Among 12 crystals that contain copper, one with a minimum optical phonon frequency of 125.71 cm⁻¹ is sought, within 2.00 cm⁻¹. The candidates are calculated one by one with BEEF-vdW in VASP.

Earlier calculations give the mean nearest-neighbour distance for every candidate. They are listed here.

| candidate | mean nearest-neighbour distance (Å) |
|---|---|
| Ti3Cu (Pm-3n) | 2.576 |
| Hf3CuN4 (Pm-3m) | 2.248 |
| GaCuS2 (I-42d) | 2.329 |
| TiCu3 (Cu3Au type) | 2.694 |
| Cu2Mo (P6/mmm) | 2.490 |
| TaCu2 (P6/mmm) | 2.536 |
| BaSrCu2S2F2 (P4mm) | 2.496 |
| Cu2Ir (CdI2 type) | 2.603 |
| Cu2Rh (CdI2 type) | 2.602 |
| TiCu2 (P6/mmm) | 2.506 |
| TaCuRu2 (Heusler) | 2.668 |
| CuPd2Ge (Heusler) | 2.671 |

For crystals that contain copper, earlier data link mean nearest-neighbour distance and minimum optical phonon frequency. A larger mean nearest-neighbour distance mostly comes with a higher minimum optical phonon frequency. The search follows this link. For Cu2Ir, the first candidate, the minimum optical phonon frequency is 84.00 cm⁻¹. The value is too low. The next crystal, TiCu3, has a larger mean nearest-neighbour distance of 2.694 Å. The result is 124.96 cm⁻¹. This crystal meets the target. No further candidates were checked.